### Thickness of a film with (110) faces as a means to set the ionisation energy of GaP (zinc blende)

Using GPAW with HSE06@PBE, we search for the thickness of a film with (110) faces that brings the ionisation energy of GaP (zinc blende) to 6.058 eV within 0.020 eV. All crystal structures had been relaxed with PBE prior to these calculations. Calculations are available only at 3.9, 5.8, 7.8 and 9.7 Å.

At 9.7 Å, the result is 5.766 eV. An end setting was tried first, and its result fell below the target. Settings on one side are left, so 7.8 Å is run next, yielding 5.818 eV. The direction is right, the step too small. At 3.9 Å, further on, the result is 6.070 eV. This is within tolerance of the target, and no further runs are needed.